## Screening crystals of space group P3m1 that contain sulfur for a crystal with a given density of states near the Fermi level

Target: a density of states near the Fermi level of 0.092 states/eV per atom, with a tolerance of 0.020 states/eV per atom. Candidates: 13 crystals of space group P3m1 that contain sulfur. Each is calculated in turn with PBEsol in VASP 6.6.1.

We start from the volume per atom of each candidate, known from earlier calculations:

```
candidate  volume per atom (Å³)
Pt2Te2SeS                 20.99
MnCrTeS                   17.10
CrCdTeS                   21.08
Mn2FeSe2S                 15.75
GaAgSO                    16.26
MnMoSeS                   14.33
Cd4As2S                   28.61
CuBiS2                    22.51
MnWSeS                    15.00
Sn2SeS                    26.32
Cu2TeS                    20.10
Cr2SeS                    21.55
MnCrSeS                   15.91
```

For crystals of space group P3m1 that contain sulfur, earlier results show that the density of states near the Fermi level is mostly lower where the volume per atom is larger. We let this guide the search.

Candidate one: Pt2Te2SeS. Result: 0.296 states/eV per atom. The value is above the target. A larger volume per atom is therefore sought, and Sn2SeS (26.32 Å³) is calculated next, giving 0.127 states/eV per atom. A straight line through the last two results puts the target at a volume per atom of about 27.42 Å³. Of the remaining candidates, Cd4As2S comes closest, with 28.61 Å³, and gives 0.090 states/eV per atom. This is the crystal we were looking for, so the search ends here.